**Search over share of Hf replaced by Zr for a target Poisson's ratio of HfSi2 (Cmcm)**

Goal: the share of Hf replaced by Zr at which the Poisson's ratio of HfSi2 (Cmcm) reaches 0.210, within 0.001. Calculations use PET-OMAD-S in UPET. The available settings are 0, 25, 50, 75 and 100 %. No others can be run.

At 50 %, the first calculation gives 0.212.

The value lies above the target. A second run at 25 % should show the direction. It gives 0.217.

The change was in the wrong direction. A run at 100 %, on the other side, gives 0.203.

50 % and 100 % bracket the target. So 75 % is tried next. Result: 0.207.

The target of 0.210 is not met by any setting. It lies between the results for 50 % and 75 %. Both miss the tolerance. 50 % gives the closest value, 0.212. Interpolation suggests about 60 %.